At which thickness of a film with (010) faces does the ionisation energy of Ga3InSbAs3 (Cm) come to 4.931 eV, within 0.010 eV? This is found out here by a series of calculations with PBEsol, carried out in the unnamed code. Runs are restricted to a fixed set of settings, namely 4.2, 6.2, 8.3 and 10.4 Å.

The search is started at 8.3 Å, where 4.896 eV is obtained. This value is too low. From a single run it cannot be told in which direction to go, so a second run is made at 4.2 Å. It gives 5.118 eV. The target is enclosed by the results at 4.2 Å and 8.3 Å. For this reason 6.2 Å, between them, is tried next. It gives 4.926 eV. The result is close enough to the target, 4.931 eV, and no further runs are needed. In total, three runs were made.

The table below summarises the runs described above, listed in the order in which they were performed.

| thickness (Å) | ionisation energy (eV) |
|---|---|
| 8.3 | 4.896 |
| 4.2 | 5.118 |
| 6.2 | 4.926 |